Task: which of 11 crystals that contain aluminium has a Debye temperature of 666 K, within 20 K? We calculate the Debye temperature with r2SCAN in VASP, one candidate at a time. For each candidate, the volume per atom is known from earlier work. Here are the values.

```json
[
  {"candidate": "Al2CdSe4 (spinel)", "volume per atom (Å³)": 22.901},
  {"candidate": "AlBN2 (P3m1)", "volume per atom (Å³)": 8.217},
  {"candidate": "AlAgHg2Te4 (I-42m)", "volume per atom (Å³)": 33.045},
  {"candidate": "Al3CuAs2S2 (P-4m2)", "volume per atom (Å³)": 20.513},
  {"candidate": "AlN (P4_2/mnm)", "volume per atom (Å³)": 10.804},
  {"candidate": "Sc3AlC (Pm-3m)", "volume per atom (Å³)": 18.340},
  {"candidate": "Y2AlN3 (Immm)", "volume per atom (Å³)": 12.732},
  {"candidate": "ScAl2 (cubic Laves)", "volume per atom (Å³)": 17.968},
  {"candidate": "AlGa2BP2N2 (Pm)", "volume per atom (Å³)": 13.506},
  {"candidate": "Al2GaAg3S6 (P31m)", "volume per atom (Å³)": 18.490},
  {"candidate": "AlGa2N3 (P-3m1)", "volume per atom (Å³)": 9.026}
]
```

Earlier results for crystals that contain aluminium show a pattern. Those with a larger volume per atom mostly have a lower Debye temperature. This guides our choice. The search begins with Al2CdSe4, which gives 283 K. The result is too low, so we go to a smaller volume per atom. The next candidate is AlGa2BP2N2 (volume per atom 13.506 Å³). We get 649 K. This value is close enough to 666 K. We have found our crystal.